Finding the biaxial strain in the (0001) plane at which AlGaSeS (P3m1) reaches a target band gap

For AlGaSeS (P3m1), I determine with HSE06@PBE calculations in GPAW the biaxial strain in the (0001) plane at which the band gap comes to 1.84 eV within 0.01 eV. All structures were relaxed with PBE+D3(BJ) prior to the calculations reported here. The settings available to me were -1.2, 0, +1.2 and +2.4 %, and I have no results in between.

At -1.2 %, the first calculation yields 1.99 eV. My first result, obtained at one limit of the settings, exceeded the target. With only one direction left to explore, I ran 0 % next and obtained 1.91 eV.

From a linear estimate based on the last two runs, I expect the target near +1.0 %. I run the closest available setting, +1.2 %, and obtain 1.84 eV. This matches the target of 1.84 eV within the tolerance, so I stopped the search after three runs.